The task is to find the biaxial strain in the (001) plane at which AlAs (zinc blende) has a mean nearest-neighbour distance of 2.4248 Å, within 0.0009 Å. The runs use GFN1-xTB in tblite. Runs can be made only at -1.5, -0.75, 0, +0.75 and +1.5 %. Settings in between cannot be run.

At 0 %, the first run gives 2.4159 Å. Because stretching a crystal usually moves its atoms apart and the current value is too low, the next setting to try is +1.5 %. This yields 2.4248 Å. The tolerance is met. The search stops here.